**Density of Ni (fcc) as a function of share of Ni replaced by Al**

At which share of Ni replaced by Al does the density of Ni (fcc) reach 9.05 g/cm³, to within 0.30 g/cm³? Calculations with EAM in LAMMPS answer this. Calculations are limited to 0, 25, 75 and 100 %.

The search begins at 75 %, which gives 4.22 g/cm³. Too low. The direction is not yet known, so a second run is made at 0 %. It gives 8.94 g/cm³. That is within the tolerance, so the search ends here.